# Selecting from crystals that contain antimony by target minimum direct gap

One candidate at a time, the minimum direct gap of 10 crystals that contain antimony is calculated with LDA in VASP until one comes to 3.001 eV within 0.050 eV. Each structure had first been relaxed with r2SCAN.

The mean atomic mass of each candidate is already known and is listed below.

```
candidate    structure  mean atomic mass (u)
AlGa2Sb3        C222_1                    89
LiWSbO6           Imma                    45
Al5Sb3As2         Imm2                    65
Al3GaSb2AsP         Pm                    63
Al3Ga4Sb7          R3m                    87
AlB2Sb3         C222_1                    69
Ge3Sb2Te3S3         Cm                    85
Ge2BiSbS5           Cm                    71
K2BiSbO4            C2                    59
Sb2O5           P2_1/c                    46
```

For crystals that contain antimony, earlier data link a higher mean atomic mass to a smaller minimum direct gap in most cases, and this steers the selection.

First comes AlB2Sb3. Its minimum direct gap is 0.386 eV. The last result is too low, so a crystal with a lower mean atomic mass comes next: LiWSbO6, at 45 u. It gives 2.997 eV. Close enough to 3.001 eV, so this crystal is the one looked for.